At which thickness of a film with (110) faces does the minimum direct gap of CdS (zinc blende) come to 2.747 eV, within 0.010 eV? We answer this with calculations using HSE06 in VASP. The crystal structures stem from an earlier relaxation with PBEsol. The setup permits runs at 6.2, 8.2, 10.3 and 12.4 Å. No intermediate or further settings enter the calculation.

At 10.3 Å, the first calculation yields 2.645 eV.

This is too low, and one run does not show which way to go, so we make a second run at 8.2 Å. It gives 2.749 eV.

That meets the tolerance, so no further run is needed.